The question for SrGePbO4 (P2_12_12_1) is at which biaxial strain in the (010) plane its volume per atom reaches 16.01 Å³, within 0.03 Å³. We are answering it with PET-MAD-S 1.6 calculations in UPET. For now, the set of settings we can run is limited to 0, +0.75, +1.5 and +2.25 %.

We started at 0 % and got 15.68 Å³. Our current value is too low, and stretching a crystal usually gives it more volume. That tells us which side to search, so the next setting was +1.5 %, giving 16.00 Å³. We are now within the tolerance of the target, so no further runs are needed. In total the search took two runs.